**Matching a minimum optical phonon frequency within crystals of space group Cm**

We search 8 crystals of space group Cm for a minimum optical phonon frequency of 99.6 cm⁻¹ within 3.0 cm⁻¹, running MACE-MPA-0+D3(BJ) in MACE for one candidate after another. Previous calculations provide the mean nearest-neighbour distance of every candidate, as listed below.

| candidate | mean nearest-neighbour distance (Å) |
|---|---|
| Hf4Se7S | 2.630 |
| BaSrTi2O6 | 2.058 |
| YAl2InO6 | 1.856 |
| ZrTi5N4O6 | 1.963 |
| In3AsPN | 2.316 |
| LuGa3O6 | 1.898 |
| Al2InSbAs2 | 2.506 |
| Bi4TeSe4O | 2.739 |

Among crystals of space group Cm, a larger mean nearest-neighbour distance has mostly gone with a lower minimum optical phonon frequency in earlier results. The search uses this to pick candidates.

For Al2InSbAs2, the first candidate, the calculated minimum optical phonon frequency is 58.2 cm⁻¹. Below the target, so the search turns to a smaller mean nearest-neighbour distance. ZrTi5N4O6, at 1.963 Å, yields 101.0 cm⁻¹. This crystal matches the target of 99.6 cm⁻¹, and the search ends after two runs.